SnO2 (rutile): finding the biaxial strain in the (100) plane that gives the wanted maximum zone-centre phonon frequency without LO shift

Target: a maximum zone-centre phonon frequency without LO shift of 751.9 cm⁻¹ for SnO2 (rutile), within 0.9 cm⁻¹. To get there, the biaxial strain in the (100) plane is changed and each run is calculated in VASP 6.6.1 with r2SCAN. We can set up runs at -0.75, 0, +0.75 and +1.5 % and at no other setting.

Starting at 0 %, the calculation gives 764.7 cm⁻¹.

Since the value is too high and the trend is unknown, a test run follows at -0.75 %: 770.2 cm⁻¹.

Straight-line estimate: +1.75 %. The run at +1.5 %, nearest to it, yields 752.4 cm⁻¹.

Target reached, and the search ends after three runs.

For reference, here is the full list of runs so far, oldest first.

```
strain (%)  max. phonon at Γ, no LO shift (cm⁻¹)
0                                          764.7
-0.75                                      770.2
1.5                                        752.4
```